## Adjusting the biaxial strain in the (100) plane until BaTiO3 (P4mm) has the required strain normal to the plane

I looked for the biaxial strain in the (100) plane at which the strain normal to the plane of BaTiO3 (P4mm) hits -0.666 % (tolerance 0.070 %), using r2SCAN in the unnamed code. Runs are only available at -1, -0.5, +0.5 and +1 %.

Starting at -1 %: 0.687 %. The value is too high, and since a crystal that is stretched in a plane usually gets thinner across it, the next run uses -0.5 %. It gives 0.332 %. The last two runs, joined by a straight line, put the target near +0.91 %. The closest available, +1 %, gives -0.697 %. Close enough to -0.666 %, so that ends the search after three runs.